Among 10 crystals of space group P2_1/m, one with a formation energy of -0.988 eV/atom, within 0.100 eV/atom, was sought. Candidates were calculated one after another with MACE-MPA-0, using MACE. Values of mean nearest-neighbour distance from earlier calculations were available for all candidates and are given below.

```
candidate   mean nearest-neighbour distance (Å)
ZrHfNiP                                   2.497
CoCuAg                                    2.524
LaScO3                                    2.104
RbPH2O4                                   1.461
MgCuO2                                    2.004
WMo                                       2.738
BaTeO3                                    2.077
CdSn2Te2Se                                3.043
Y2Si2O7                                   1.742
ZrHfNbN3                                  2.220
```

Earlier results for crystals of space group P2_1/m showed that those with a larger mean nearest-neighbour distance mostly had a higher formation energy, and this guided the choice of candidates. First, LaScO3 was taken, giving a formation energy of -3.636 eV/atom. To raise the value, CdSn2Te2Se was calculated next, its mean nearest-neighbour distance being 3.043 Å and thus larger. The result was -0.354 eV/atom. A straight line through the last two results put the target at a mean nearest-neighbour distance of about 2.862 Å. Of the remaining candidates, WMo came nearest, at 2.738 Å, and it gave 0.001 eV/atom. For WMo, the result departed from the target in spite of its mean nearest-neighbour distance, so the rule of thumb did not fully hold. A candidate with a smaller mean nearest-neighbour distance was needed because the result was too high. ZrHfNiP, with 2.497 Å, gave -0.984 eV/atom. The search ended here, since this was the crystal that had been sought.